Target: a lattice parameter a of 7.71 Å ± 0.02 Å for EuAl9Co2 (P6/mmm). Setting varied: pressure. Method: PBE, run in VASP. Runs are possible only at the following settings: 0, 5, 10 and 15 GPa.

First run: 10 GPa, giving 7.65 Å.

5 GPa is chosen next, because the value is too low and pressure usually shortens the lattice parameters. It gives 7.75 Å. No setting meets the target. 5 GPa and 10 GPa are neighbours whose results bracket 7.71 Å, but neither lies within the tolerance. The closer is 5 GPa, with 7.75 Å. A straight line between the two reaches 7.71 Å at about 7.0 GPa.